The goal is the share of Si replaced by Ge at which Si5C7 (Cm) has a density of states near the Fermi level of 0.128 states/eV per atom, to within 0.003 states/eV per atom. Each run uses PBEsol in the unnamed plane-wave code. The available settings are 0, 40, 60, 80 and 100 %. No others can be computed.

At 0 %, the result is 0.096 states/eV per atom.

The value from the first run is too low. That run used an extreme setting, so every remaining setting lies on one side. We try 40 % next and get 0.128 states/eV per atom.

This meets the target, 0.128 states/eV per atom, within the tolerance. The search took two runs.